Among 14 films that contain silicon, we look for an ionisation energy of 8.807 eV. A deviation of up to 0.200 eV is accepted. Candidates are calculated one by one with r2SCAN, using VASP 6.6.1. The structures used here come from an earlier relaxation with PBE.

Here is the band gap for each candidate, taken from earlier calculations.

| candidate | crystal structure | film | band gap (eV) |
|---|---|---|---|
| HfSi2O6(001) | – | 8 Å, Hf at the surface | 1.46 |
| CdSiAs2(110) | I-42d | 6.3 Å | 0.64 |
| K2SiF6(110) | Fm-3m | 5.8 Å | 7.80 |
| Si3H(111) | – | 10 Å, H-capped, H at the surface | 1.37 |
| Si5PbC6(10-10) | P31m | 14.4 Å | 1.81 |
| MgSiSb2(010) | Pna2_1 | 13.5 Å | 0.97 |
| TiNiSi(110) | half-Heusler | 7.9 Å | 0.22 |
| Si3SO5(100) | – | 13 Å, S at the surface | 0.95 |
| SiO2(100) | C222_1 | 13.1 Å | 2.08 |
| SiCO4(110) | C222_1 | 4.5 Å | 7.15 |
| TiSiO4(010) | Pmn2_1 | 9.0 Å | 3.30 |
| SnSiO4(010) | Cmmm | 13.0 Å | 1.85 |
| Si2GeSn(11-20) | P3m1 | 4.1 Å, H-capped | 3.03 |
| SiC(10-10) | wurtzite | 5.4 Å, H-capped | 3.85 |

For films that contain silicon, a larger band gap mostly means a higher ionisation energy. We use this to choose the next candidate.

The first candidate is Si5PbC6(10-10). Its ionisation energy comes out at 6.080 eV.

Too low. We move to a larger band gap and pick SiC(10-10), whose band gap is 3.85 eV. This gives 5.255 eV.

This is further from the target, not closer. So band gap does not explain everything. The search continues after SiC(10-10). Since the result is too low, we choose a crystal with a larger band gap. This is K2SiF6(110), at 7.80 eV. Its result is 8.736 eV.

This crystal meets the target of 8.807 eV. The search ends after three runs.